**Finding the strain along [100] under uniaxial stress that gives Al2Ga2B3As7 (I-4m2) a target mean nearest-neighbour distance**

I look for the strain along [100] under uniaxial stress at which the mean nearest-neighbour distance of Al2Ga2B3As7 (I-4m2) comes to 2.2570 Å, within 0.0010 Å, using PBEsol in VASP. My calculations cover -2.4, -1.2, 0, +1.2 and +2.4 % and nothing else.

The run at -1.2 % comes first and gives 2.2410 Å. So far the result is too low, and stretching a crystal usually moves its atoms apart. I therefore tried 0 % next and got 2.2489 Å. A linear estimate from the last two runs puts the target near +1.2 %, so I run at +1.2 %, the closest available setting. It gives 2.2528 Å. Drawing a straight line through the last two results, I expect the target at about +2.5 %. At +2.4 %, the nearest setting, I get 2.2564 Å. This is within the tolerance, so I stopped after four runs.